We look for the strain along [0001] under uniaxial stress that gives LuAlGa2O6 (R3) a density of 7.052 g/cm³, within 0.008 g/cm³. Each run is a SevenNet-l3i5 calculation in SevenNet 0.13.0. Runs were possible at a fixed set of settings only. These were -2, -1, 0, +1 and +2 %.

A first calculation at 0 % gives 6.964 g/cm³. It is known that stretching a crystal usually lowers its density. With the value too low, the search turns to -2 %. The result there is 7.048 g/cm³. The target is reached, and the search ends after two runs.